The search covers 10 crystals of three elements, looking for a minimum optical phonon frequency of 122.99 cm⁻¹ within 5.00 cm⁻¹, and each candidate is calculated individually with PET-OMAD-S in UPET.

From earlier calculations, the bulk modulus of each candidate is already known:

```
candidate          bulk modulus (GPa)
Si7GeC8 (Pm)                      209
PdPtS2 (Pmm2)                     116
CaIn2Sn (P4/mmm)                   45
MgSiS3 (R-3)                       85
HfTeS (F-43m)                      37
Zr2HfN3 (P-3m1)                   251
Zr2Hf5C7 (I4/mmm)                 223
SiGe5Pb4 (Imm2)                    45
SrAuSb (P6_3/mmc)                  53
TaNbSb2 (Pc)                      140
```

For crystals of three elements, earlier results show that the minimum optical phonon frequency is mostly higher where the bulk modulus is higher, so the search follows that trend. The search begins with HfTeS, for which the minimum optical phonon frequency is 45.24 cm⁻¹. That is too low, so the next candidate should have a bulk modulus that is higher: TaNbSb2, with 140 GPa. It gives 70.05 cm⁻¹. The result is too low, so a crystal whose bulk modulus is higher comes next. That is Zr2Hf5C7 (223 GPa), which gives 62.69 cm⁻¹. The result for Zr2Hf5C7 moved away from the target, against the rule of thumb, so the bulk modulus is evidently not all that matters. The search continues regardless. Being too low, this calls for a candidate with a bulk modulus that is higher. Zr2HfN3, at 251 GPa, gives 122.75 cm⁻¹. This crystal fits the requirement, so no further candidates need to be checked.